We seek the thickness of a film with (100) faces at which the electron affinity of SnO2 (rutile) equals 6.146 eV to within 0.020 eV. The calculations use HSE06 as implemented in VASP. The geometries were taken from a preceding relaxation with PBEsol. Runs are limited to 4.8, 7.2, 9.5 and 11.9 Å, and no intermediate settings are available.

The first run, at 11.9 Å, gives 6.224 eV. At the extreme setting used first, the value was too high. Settings on one side are therefore the only ones left, and 7.2 Å was tried next. It gave 6.044 eV. The target is bracketed by the runs at 7.2 Å and 11.9 Å. A calculation at 9.5 Å, in between, yields 6.150 eV. The result is within the tolerance of the target value, so no further runs are needed.

The runs described above are listed in the table below in the order in which they were carried out.

| thickness (Å) | electron affinity (eV) |
|---|---|
| 11.9 | 6.224 |
| 7.2 | 6.044 |
| 9.5 | 6.150 |